A target electron affinity among films with (10-10) faces

Calculations with r2SCAN in the unnamed plane-wave code are used, one candidate at a time, to find which of 10 films with (10-10) faces has an electron affinity of 1.8 eV to within 0.1 eV.

For each candidate, the band gap is already known from earlier calculations and is given in the following table.

| candidate | crystal structure | film | band gap (eV) |
|---|---|---|---|
| K2TiF6(10-10) | P-3m1 | 19.8 Å | 5.427 |
| In6SbAs2P3(10-10) | P31m | 19.5 Å | 0.847 |
| Li2SnF6(10-10) | P-31m | 8.7 Å | 6.513 |
| Mg2Zn3CdO6(10-10) | P31m | 5.0 Å | 2.281 |
| Zn6As3BrCl2(10-10) | P31m | 18.5 Å | 0.662 |
| Al5GaN6(10-10) | P31m | 9.4 Å | 3.362 |
| InP(10-10) | wurtzite | 7.1 Å | 1.538 |
| SrCa2F6(10-10) | P-3m1 | 6.8 Å | 6.736 |
| GeC(10-10) | wurtzite | 14.1 Å, H-capped | 2.875 |
| GaAs(10-10) | wurtzite | 17.5 Å | 1.181 |

For films with (10-10) faces, earlier results indicate that a larger band gap usually comes with a smaller electron affinity. The search uses this as a guide.

For Mg2Zn3CdO6(10-10), the first candidate, the electron affinity comes out as 3.7 eV. Next comes Li2SnF6(10-10), chosen for its larger band gap of 6.513 eV because the last result was too high, and it yields 2.8 eV. With the value too high, SrCa2F6(10-10) follows, having a larger band gap of 6.736 eV. It gives 1.2 eV. After three runs, the search ends without a match. Going by the results so far and the rule that guided the search, the wanted crystal should have a band gap between 6.513 eV and 6.736 eV, yet none of the untried candidates falls in that range. The closest result was that of SrCa2F6(10-10), with 1.2 eV.